For AlN (wurtzite), the thickness of a film with (10-10) faces is sought at which the electron affinity equals 2.57 eV within a tolerance of 0.01 eV. The electron affinity is calculated with HSE06@PBE using GPAW. Prior to these calculations, the structures had been relaxed with r2SCAN. Calculations are available only at 8.1, 10.8, 13.5 and 16.2 Å.

Starting at 13.5 Å, the calculation gives 2.52 eV. The value is lower than the target. To establish which way to proceed, a second calculation is performed at 8.1 Å, which yields 2.66 eV. Since the runs at 8.1 Å and 13.5 Å bracket the target, a setting between them is taken next. At 10.8 Å the value is 2.57 eV. With this result inside the tolerance, the search is complete after three runs.